Using UPET with PET-OMAD-S, a series of runs is made to locate the share of Sc replaced by In at which the Young's modulus of ScN (rock salt) matches 332 GPa to within 7 GPa. Runs may be carried out at 0, 25, 50, 75 and 100 %, and at no other settings.

Starting at 75 % yields 270 GPa. Too low so far. A second run, needed to establish the direction, is made at 100 % and returns 251 GPa. Reversing direction after a step the wrong way, a run at 25 % gives 334 GPa. This is within tolerance of the target, so the search ends here.